Which of the 13 crystals that contain aluminium has a band gap on the k-point mesh of 0.72 eV, give or take 0.10 eV? I checked one candidate at a time with PBE+U calculations in VASP 6.6.1. A gap below 0.1 eV counts as zero.

The table below collects the volume per atom of the candidates from earlier calculations.

<table>
<tr><th>candidate</th><th>structure</th><th>volume per atom (Å³)</th></tr>
<tr><td>AlCo3B6O15</td><td>R3</td><td>10.02</td></tr>
<tr><td>Gd2Al7Ga3</td><td>P6_322</td><td>19.01</td></tr>
<tr><td>VAl2O4F</td><td>P3_2</td><td>12.03</td></tr>
<tr><td>Ca2AlCoO5</td><td>Ima2</td><td>12.07</td></tr>
<tr><td>Ca3Gd2Al9</td><td>R3m</td><td>22.08</td></tr>
<tr><td>Eu3Al8GaRu3</td><td>P4/mmm</td><td>18.89</td></tr>
<tr><td>AlCoAgF6</td><td>P321</td><td>12.79</td></tr>
<tr><td>Sr3CrAlO6</td><td>R-3c</td><td>13.26</td></tr>
<tr><td>SrMn2Al2O7</td><td>C2/c</td><td>14.59</td></tr>
<tr><td>CaAl3NiO7</td><td>Cmme</td><td>12.58</td></tr>
<tr><td>KV3AlO8</td><td>Cm</td><td>11.17</td></tr>
<tr><td>Gd5Al2Ni2</td><td>Pbam</td><td>23.59</td></tr>
<tr><td>FeAl2O4</td><td>I4_1/amd</td><td>10.02</td></tr>
</table>

For crystals that contain aluminium, previous results suggest that the volume per atom and the band gap on the k-point mesh mostly move in opposite directions. Candidates with a larger volume per atom should therefore have a smaller band gap on the k-point mesh, and I chose on that basis. KV3AlO8 came first and gave 0.86 eV. With the result too high, VAl2O4F came next because of its larger volume per atom (12.03 Å³). It gave 2.33 eV. The result for VAl2O4F moved away from the target, against the rule of thumb, so the volume per atom is clearly not all that counts. With the result too high, Eu3Al8GaRu3 came next because of its larger volume per atom (18.89 Å³). It gave 0.00 eV. Too low, so I picked SrMn2Al2O7, whose volume per atom of 14.59 Å³ is smaller. Its result was 0.78 eV. Since this is within the tolerance, this crystal is the answer, found after four runs.